For Cu3SbSe4 (I-42m), the biaxial strain in the (110) plane is sought at which the density equals 5.805 g/cm³ within 0.007 g/cm³. The search uses r2SCAN as implemented in VASP. Only the settings -2.25, -1.5, -0.75 and 0 % are available for these runs.

The search begins at 0 %, where the value is 5.758 g/cm³. The value so far is too low. Since stretching a crystal usually lowers its density, the next setting lies on the side this indicates, and -0.75 % gives 5.803 g/cm³. The result is within tolerance, which concludes the search.